## The substitution energy of chlorine-doped crystals that contain sulfur: a search for a wanted value

The task is to find, among 11 chlorine-doped crystals that contain sulfur, a crystal with a substitution energy of -0.348 eV, within 0.070 eV. We calculate the substitution energy for one candidate after another, with PBE+D3(BJ) in the unnamed plane-wave code. Earlier calculations provide the change in volume per atom of every candidate, which we collect here.

| candidate | crystal structure | defect | change in volume (%) |
|---|---|---|---|
| WS2 | P6_3/mmc | Cl-doped, +2.4% biaxial strain in the (0001) plane, cell of 24 atoms | 0.057 |
| NbVW2S8 | Pmm2 | Cl-doped, cell of 24 atoms | -1.467 |
| Pt4TeSe6S | P3m1 | Cl-doped, cell of 48 atoms | 0.276 |
| WMo3Se3S5 | Pm | Cl-doped, cell of 24 atoms | -0.508 |
| ZrHfS4 | P2/m | Cl-doped, +2% biaxial strain in the (100) plane, cell of 24 atoms | 0.518 |
| NbWS4 | P-6m2 | Cl-doped, cell of 24 atoms | -1.347 |
| ZrHfSe2S2 | P3m1 | Cl-doped, cell of 24 atoms | -0.257 |
| HfNbSnS6 | P3m1 | Cl-doped, cell of 36 atoms | 1.658 |
| HfSn2SeS5 | P3m1 | Cl-doped, cell of 36 atoms | 0.030 |
| ZrMoS4 | P-6m2 | Cl-doped, −1.6% biaxial strain in the (0001) plane, cell of 24 atoms | 0.593 |
| ZrVS4 | P-6m2 | Cl-doped, +1% biaxial strain in the (0001) plane, cell of 24 atoms | 0.539 |

To choose among the candidates, we use a trend seen in earlier results for chlorine-doped crystals that contain sulfur: those with a larger change in volume per atom mostly show a lower substitution energy.

The calculation for Cl-doped ZrMoS4 comes first and gives -0.842 eV. Since the value is too low, the next candidate should have a smaller change in volume per atom. We take Cl-doped WS2, with 0.057 %, which gives 1.643 eV. The last two results give a linear estimate. The target should lie at a change in volume per atom of about 0.486 %. Among those left, Cl-doped ZrHfS4 is closest at 0.518 %. It yields -0.217 eV. A linear estimate gives a change in volume per atom of about 0.550 %. Among the remaining candidates, Cl-doped ZrVS4 comes closest at 0.539 %. It gives -0.829 eV. At this point the search has found no crystal that fits. The wanted change in volume per atom should lie between 0.518 % and 0.539 %, as the results and the guiding rule indicate, and no candidate left to try lies in that range. Across four runs, the closest value was -0.217 eV, for Cl-doped ZrHfS4.